This page tracks a search for the strain along [0001] under uniaxial stress that brings the basal-plane lattice thermal conductivity at 300 K of Al4C3 (R-3m) to 23.5 W/(m K) within 0.1 W/(m K), with each run done in UPET 0.3.1 at the PET-OMat-S level. Only the settings 0, +0.75, +1.5 and +2.25 % are available for runs, so the search is limited to these.

The search begins at 0 %, where the value is 23.9 W/(m K). Since the extreme setting we began with gave a value that was too high, the search could only proceed in one direction. Running +1.5 % next gave 23.1 W/(m K). A straight line through the last two runs reaches the target at about +0.75 %. The nearest available setting is +0.75 %, and it gives 23.6 W/(m K). With that, the result sits within the tolerance of the target, and the search closes after three runs.

Here is the full list of runs from this page, kept in the order we ran them.

| strain (%) | basal-plane lattice thermal conductivity at 300 K (W/(m K)) |
|---|---|
| 0 | 23.9 |
| 1.5 | 23.1 |
| 0.75 | 23.6 |